Which of 13 films that contain selenium has an ionisation energy of 4.72 eV, within 0.05 eV? We calculate the ionisation energy with PBE in the unnamed plane-wave code, one candidate at a time.

We already know the mean nearest-neighbour distance of every candidate from earlier calculations. Here they are.

| candidate | crystal structure | film | mean nearest-neighbour distance (Å) |
|---|---|---|---|
| Pb3Se2S(001) | Immm | 13.0 Å | 2.87 |
| Zn2Hg2TeSe2S(11-20) | R3m | 8.6 Å | 2.48 |
| GeSn2Te2Se(11-20) | P3m1 | 8.7 Å | 2.80 |
| Cd2SeS(110) | – | 9 Å, S at the surface | 2.55 |
| Rb2Se(110) | antifluorite | 23.0 Å | 3.47 |
| La4Se3N2(100) | Pnnm | 7.2 Å | 2.57 |
| Zn2Hg3Te3Se2(11-20) | R3m | 8.9 Å | 2.62 |
| CdSnTeSe(11-20) | R3m | 6.5 Å | 2.76 |
| LuYSe2F2(11-20) | R-3m | 4.0 Å | 2.43 |
| MgSe(110) | rock salt | 7.8 Å | 2.58 |
| CdSe(11-20) | NiAs type | 10.2 Å | 2.71 |
| AlCuSe2(110) | I-42d | 8.0 Å | 2.37 |
| K6Au6Ge3Te4Se8(010) | – | 10 Å, Te at the surface | 2.66 |

For films that contain selenium, a larger mean nearest-neighbour distance mostly means a lower ionisation energy. We use this to choose the next candidate. The search begins with K6Au6Ge3Te4Se8(010), which gives 5.03 eV. This is too high. So the next crystal should have a larger mean nearest-neighbour distance. We take GeSn2Te2Se(11-20), with mean nearest-neighbour distance 2.80 Å. It gives 4.72 eV. So the search ends with this crystal, close enough to 4.72 eV.